Of 10 crystals that contain indium, one is sought whose effective hole mass comes to 0.118 mₑ, within 0.009 mₑ. Each candidate is calculated in turn with LDA in CP2K. The crystal structures were relaxed with PBE+D3(BJ) beforehand.

From earlier calculations, the candidates have the following values of band gap:

\begin{tabular}{lr}
\hline
candidate & band gap (eV) \\
\hline
GaInSeS (Pm) & 0.450 \\
InS (C2/m) & 0.566 \\
Ga3In5Se6S2 (P3m1) & 0.296 \\
GaInS2 (P6\_3mc) & 0.704 \\
YInTe2Cl2 (Pc) & 1.490 \\
AlGa9In2Se3S9 (P31m) & 0.992 \\
Ga2In2TeS3 (Cm) & 0.486 \\
Al2Ga9InSe3S9 (P31m) & 1.137 \\
In2SeS (P-3m1) & 0.308 \\
Ga3InSeS3 (P3m1) & 0.830 \\
\hline
\end{tabular}

Earlier results for crystals that contain indium show that those with a larger band gap mostly have a larger effective hole mass. This guides the choice among the candidates.

First comes Ga2In2TeS3. Its effective hole mass is 0.246 mₑ. The result is too high. A crystal with a smaller band gap follows, Ga3In5Se6S2 at 0.296 eV, and gives 0.120 mₑ. This is the crystal that was looked for, and the search stops here.